## Adjusting the biaxial strain in the (001) plane to set the maximum zone-centre phonon frequency without LO shift of BaSrTi2O6 (P4mm)

The target is a maximum zone-centre phonon frequency without LO shift of 747.44 cm⁻¹ for BaSrTi2O6 (P4mm), with a tolerance of 0.50 cm⁻¹. We vary the biaxial strain in the (001) plane and calculate each setting with PBEsol in VASP. For this question the available settings are -0.8, 0, +0.8 and +1.6 %. Intermediate values cannot be run.

Our starting point is 0 %, which gives 749.23 cm⁻¹. Since the result is too high and the direction is not yet known, a second run follows at +0.8 %, giving 747.26 cm⁻¹. With this result inside the tolerance, the search is complete. It took two runs in total.